Screening films that contain gallium by ionisation energy

We search 9 films that contain gallium for an ionisation energy of 6.62 eV, within 0.07 eV, using LDA calculations in VASP, one candidate after another.

Before starting, look at the mean nearest-neighbour distance of the candidates, which earlier calculations provide:

| candidate | crystal structure | film | mean nearest-neighbour distance (Å) |
|---|---|---|---|
| AlGaO3(001) | C2/m | 22.0 Å | 1.8304 |
| Ga2In2As3P(11-20) | R3m | 6.1 Å | 2.4418 |
| GaAlN2(11-20) | P3m1 | 7.8 Å | 1.8504 |
| Ga2InSbAs2(11-20) | P3m1 | 6.3 Å | 2.4928 |
| GaAgO2(11-20) | P3m1 | 4.6 Å | 1.8989 |
| GaTlSe2(100) | I4/mcm | 15.6 Å | 2.6027 |
| GaAl3As4(010) | Cm | 8.0 Å | 2.4097 |
| Ga3InO6(100) | – | 12 Å, In at the surface | 1.8630 |
| GaInO3(0001) | R-3 | 9.3 Å | 1.9675 |

The choice is guided by earlier results for films that contain gallium, where a lower ionisation energy is mostly found together with a larger mean nearest-neighbour distance.

We start with Ga2InSbAs2(11-20). Its ionisation energy comes out as 5.00 eV. Since the result is too low, we pick a crystal with a smaller mean nearest-neighbour distance, namely AlGaO3(001) (1.8304 Å), and get 7.11 eV. Drawing a straight line through the last two results gives a mean nearest-neighbour distance of about 1.9842 Å. The closest remaining candidate is GaInO3(0001), at 1.9675 Å, which gives 6.60 eV. This crystal matches the target of 6.62 eV within the tolerance, so it is the one we were looking for.